Problem: at which pressure does the volume per atom of GeN2 (Pa-3) reach 8.48 Å³, within 0.03 Å³? Calculations with SevenNet-l3i5 in SevenNet 0.13.0 answer this. At settings other than 0, 5, 10, 15 and 20 GPa, no runs are possible.

A first calculation at 0 GPa yields 8.96 Å³.
Known from physics: pressure lowers the volume per atom. With the current value too high, the search moves to 5 GPa and obtains 8.77 Å³.
Further in the same direction, at 10 GPa, the result is 8.60 Å³.
From the last two runs, a linear estimate gives about 13.5 GPa. Of the settings available, 15 GPa is nearest: 8.46 Å³.
The search therefore ends here, after four runs, with a result close enough to 8.48 Å³.